The task is to find the pressure at which Ga4SeS3 (P3m1) has a lattice parameter c of 15.508 Å. A result within 0.040 Å counts. We use PBE+D3(BJ) in Quantum ESPRESSO. Runs are possible at 0, 1, 2 and 4 GPa, and at no other setting.

Run one, at 4 GPa, gives 14.795 Å. We are too low at the moment. Recall that pressure usually shortens the lattice parameters. This points us to 2 GPa, which gives 15.061 Å.

That step helped, but not enough. We take the next one in the same direction, to 1 GPa. It returns 15.248 Å. A linear estimate from the last two runs puts the target near -0.4 GPa. We take the closest setting we have, 0 GPa. The result is 15.511 Å. That is within the tolerance, so the search ends.

The runs above are summarised below. Read the table from top to bottom to follow the order of work.

```
pressure (GPa)   c (Å)
4               14.795
2               15.061
1               15.248
0               15.511
```